The question: which of 13 crystals that contain oxygen has an elastic constant C33 of 87.3 GPa, within 10.0 GPa? We calculate the elastic constant C33 with MACE-MPA-0 in MACE, one candidate at a time.

The table lists the volume per atom of each candidate, as known from earlier calculations.

```
candidate	volume per atom (Å³)
TiIrO3 (R3c)	10.613
ScInO3 (P6_3/mmc)	13.182
MgP2O6 (P4_2/mnm)	8.221
AlBi3O6 (R3)	14.711
ScAl3Cu2O8 (R-3m)	10.291
NaTi2BiO6 (P4mm)	13.562
FeNi2AsO6 (R3)	10.023
Sr2NbSnO6 (P4/m)	13.764
La2MgGeO6 (P4/mmm)	11.931
HgPb2B2O6 (R-3m)	14.051
NbGaO4 (I-4m2)	12.707
SrAl2PbO6 (P4/mmm)	11.337
GaCuSiSnO6 (R3)	10.637
```

For crystals that contain oxygen, earlier results suggest a simple rule: a larger volume per atom mostly means a lower elastic constant C33. We follow it here.

Starting with ScInO3, we get 212.8 GPa. The value is too high. Going to a larger volume per atom, the next candidate is AlBi3O6 at 14.711 Å³, giving 92.4 GPa. This crystal meets the target, and we stop after two runs.